Our aim is to find the pressure at which TiWCN (R3m) has a density of 10.98 g/cm³, within 0.02 g/cm³. To this end we carry out a series of r2SCAN calculations in VASP 6.6.1. In answering this, we are restricted to the settings at which a run can be made, namely 0, 3, 6 and 12 GPa.

Our first run is made at 0 GPa and returns 10.60 g/cm³. We know that pressure raises the density. With the current value too low, this points us toward 6 GPa, and the run there gives 10.79 g/cm³. The straight line through the two most recent runs crosses the target at about 12.0 GPa. Taking the closest available setting, 12 GPa, we find 10.98 g/cm³. The result therefore lies close enough to the target of 10.98 g/cm³, and we stop after three runs.